Locating a wanted density of states near the Fermi level among crystals of space group R3m that contain nitrogen

The task is to find which of 10 crystals of space group R3m that contain nitrogen has a density of states near the Fermi level of 0.102 states/eV per atom, to within 0.010 states/eV per atom. Calculations with PBE in CP2K give the density of states near the Fermi level of one candidate at a time.

Earlier calculations give the volume per atom of each candidate, as the table below lists.

| candidate | volume per atom (Å³) |
|---|---|
| TaMoCN | 10.9 |
| Ga4AsP2N | 19.4 |
| Ga2PN | 16.3 |
| HfTaCN | 11.4 |
| In4BAs2N3 | 19.1 |
| CaScAgN2 | 15.5 |
| Al2Ga3As3N2 | 18.5 |
| In2B3As4N | 16.7 |
| Zr2Hf2CN2 | 13.9 |
| HfTiCN | 11.0 |

Earlier results indicate that, within crystals of space group R3m that contain nitrogen, the density of states near the Fermi level is mostly lower where the volume per atom is larger. This trend guides the selection. A calculation for In2B3As4N, the first candidate, yields 0.210 states/eV per atom. Since the value is too high, the search moves to Ga4AsP2N, whose volume per atom is larger at 19.4 Å³. Its result is 0.063 states/eV per atom. The last two results, joined by a straight line, reach the target at a volume per atom of about 18.7 Å³. Next comes Al2Ga3As3N2, the closest left at 18.5 Å³, which gives 0.088 states/eV per atom. This search ends without success. Judging by the guiding rule and the results to date, the wanted crystal should show a volume per atom from 16.7 Å³ to 18.5 Å³. The candidates not yet tried all lie outside that interval. The closest value comes from Al2Ga3As3N2: 0.088 states/eV per atom.